The task is to find, among 13 crystals of space group I4mm, one with a maximum zone-centre phonon frequency without LO shift of 352.58 cm⁻¹ within 20.00 cm⁻¹. Candidates are calculated one by one with PBEsol in VASP. From earlier calculations, the candidates have the following values of bulk modulus:

| candidate | bulk modulus (GPa) |
|---|---|
| MnFeCo | 154 |
| MgGa3Pt | 86 |
| ZrHf2CN2 | 272 |
| HfTaWC3 | 328 |
| Y2Sc4InN7 | 185 |
| AlCoAg | 148 |
| TaNbVC3 | 320 |
| HfTiN2O | 170 |
| TiAlCo | 155 |
| CaIrSi3 | 120 |
| BaNi2AsP | 78 |
| LaAlPbO4 | 157 |
| Zr2NbCN2 | 274 |

The search is guided by a trend seen in earlier results for crystals of space group I4mm: where the bulk modulus is higher, the maximum zone-centre phonon frequency without LO shift is mostly higher as well.

The calculation for TaNbVC3 comes first and yields 748.36 cm⁻¹.

The value is too high. With a lower bulk modulus of 148 GPa, AlCoAg is next and gives 314.22 cm⁻¹.

Drawing a straight line through the last two results gives a bulk modulus of about 163 GPa. LaAlPbO4, with 157 GPa, lies nearest and yields 642.57 cm⁻¹.

Since the value lies above the target, MnFeCo is chosen next for its lower bulk modulus of 154 GPa. It yields 294.25 cm⁻¹.

Since the value lies below the target, TiAlCo is chosen next for its higher bulk modulus of 155 GPa. It yields 355.62 cm⁻¹.

This crystal meets the target of 352.58 cm⁻¹ within the tolerance and is the one that was looked for.